Which pressure brings the change in volume per atom of AlGa3O6 (Cm) to -4.199 % within 0.200 %? Runs with PBE in VASP 6.6.1 answer this. We can only run the calculations at 2.5, 5, 7.5 and 10 GPa.

First run: 5 GPa, giving -2.892 %. That is too high. We need a second point to see the trend and choose 2.5 GPa. The result is -1.497 %. From the last two runs, a straight line hits the target at roughly 7.3 GPa. At 7.5 GPa, the closest setting, the result is -4.205 %. This is within the tolerance, so the search ends.